Determination of the biaxial strain in the (0001) plane at which Ti8C5 (R-3m) attains a target density

Calculations with PET-MAD-S 1.6 in UPET were used to establish the biaxial strain in the (0001) plane at which Ti8C5 (R-3m) attained a density of 4.46 g/cm³, with a tolerance of 0.02 g/cm³. The grid of settings comprised -1.5, 0, +1.5 and +3 % only.

A first calculation was made at -1.5 % and gave 4.66 g/cm³. The value obtained so far was too high. Since stretching a crystal usually lowers its density, the next run used 0 %, which gave 4.55 g/cm³. According to a linear estimate based on the last two runs, the target lay at about +1.2 %. The next run was therefore made at +1.5 %, giving 4.45 g/cm³. The value was within the tolerance, and the search was complete after three runs.